**Choosing the pressure for a set effective hole mass in KBr (rock salt)**

The task is to find the pressure at which KBr (rock salt) has an effective hole mass of 1.31 mₑ, within 0.01 mₑ. The calculations use r2SCAN in VASP 6.6.1. The available settings are limited to 0, 1, 2 and 4 GPa.

At 0 GPa, the first calculation gives 1.40 mₑ.

The first run used an end setting. Its result is too high. So the remaining candidates all lie on one side. The run at 1 GPa comes next. It yields 1.31 mₑ.

This is within the tolerance. The search ends.